Among 14 crystals of three elements, we searched for one with a band gap of 0.842 eV to within 0.200 eV. Each candidate was calculated in turn with HSEsol as implemented in VASP. The crystal structures had been relaxed beforehand with a different method, r2SCAN. For all candidates, the mean atomic mass is known in advance, as listed below.

```
candidate  structure  mean atomic mass (u)
TiGeO4          P312                 30.75
Zr3HfO8         C2/m                 48.35
LiNbO3          C2/c                 29.57
HgPt2Te3       P-3m1                162.26
Cd2TeSe       P4/mmm                107.85
SiGe2Pb        P-4m2                 95.14
TiMnO3           R3c                 30.16
Cu3AsS4        I-42m                 49.23
ZnGeAs2        I-42d                 71.96
In5As3P2        Imm2                 86.08
SnSb2Te4       I-4m2                124.66
Ca2ZnH6       I4/mmm                 16.84
Zr5CdPb3    P6_3/mcm                132.24
MgCd5As4       P-42m                 88.60
```

In earlier results for crystals of three elements, crystals whose mean atomic mass is higher mostly have a smaller band gap. We rely on this trend when selecting candidates. The first candidate was LiNbO3, with a band gap of 5.032 eV. The value was too high. The next candidate, SnSb2Te4, has a higher mean atomic mass of 124.66 u, and it gave 0.000 eV. A linear estimate based on the last two results points to a mean atomic mass of about 108.75 u. The next candidate was therefore Cd2TeSe, at 107.85 u, which gave 0.000 eV. To raise the result, the next candidate needed a lower mean atomic mass. MgCd5As4, with 88.60 u, gave 0.000 eV. The last result fell short of the target. We therefore moved to a lower mean atomic mass and calculated ZnGeAs2 (71.96 u), obtaining 0.951 eV. It is therefore the crystal that was looked for. The search required five runs.